Here we search for the pressure that brings the change in volume per atom of SrAg2Si2 (I4/mmm) to −5.12 %, to within 0.20 %. Each trial is a calculation with MACE-MPA-0 in MACE. Only 1, 2, 3 and 4 GPa are available as settings for the runs, and any answer must be chosen from among them.

A first run at 2 GPa gives us −2.76 %. That lies above the target, and one run alone cannot tell us the direction. A second run at 1 GPa gives −1.43 %.

A linear estimate from the last two runs points to roughly 3.8 GPa. The nearest setting we can use is 4 GPa, which gives −5.14 %. The result lies within the tolerance, which means the search is finished. Reaching −5.12 % took three runs.

All the runs from this walk-through are gathered in the next table, listed from first to last.

| pressure (GPa) | change in volume (%) |
|---|---|
| 2 | −2.76 |
| 1 | −1.43 |
| 4 | −5.14 |